We want to find the strain along [010] under uniaxial stress at which the density of states near the Fermi level of TiNb3O8 (Cmmm) reaches 0.615 states/eV per atom, within 0.005 states/eV per atom. We answer this with calculations using LDA in SIESTA 5.4.2. The relaxation of the structures was done beforehand, with PBE. Only the following settings are possible for the runs: -4.5, -3, -1.5 and 0 %.

The first run is at 0 %. It gives 0.524 states/eV per atom.
The search started at one end of the range, and the result was too low. That leaves only the settings on one side. I chose -3 % for the next run. The result was 0.582 states/eV per atom.
We draw a straight line through the last two results. It meets the target at about -4.7 %. So we run at -4.5 %, the closest available setting, and get 0.618 states/eV per atom.
That is close enough to the target of 0.615 states/eV per atom. The search stops here.